Target: a band gap of 2.372 eV ± 0.020 eV for K3Sb (Fm-3m). Parameter varied: pressure. Method: mBJ, VASP 6.6.1. Structural relaxation preceded these calculations and was done with PBEsol. Only the settings 0, 0.5, 1 and 1.5 GPa are available for the calculations.

The first run is made at 0 GPa and gives 2.083 eV.

Since the result at the extreme setting was already too low, the search continues on the one remaining side with 1 GPa, which gives 2.360 eV. The result agrees with the target of 2.372 eV to within the tolerance, so the search is complete after two runs.